The share of O replaced by S at which Mg2ZnCdO4 (Pm) has a mean nearest-neighbour distance of 2.3825 Å (tolerance 0.0200 Å) is determined from a series of PBEsol calculations with GPAW. Calculations are available only at 0, 25, 50, 75 and 100 %.

The first run, at 75 %, gives 2.1779 Å.

The value falls short of the target. One run does not show which way to go, so the next is at 50 %, giving 2.0945 Å.

Wrong direction. Reversing to 100 % yields 2.3937 Å.

The deviation from the target 2.3825 Å is within the tolerance, so the search stops here.

Runs are tabulated below in the sequence in which they were performed.

```
share replaced (%)  mean nearest-neighbour distance (Å)
75                                               2.1779
50                                               2.0945
100                                              2.3937
```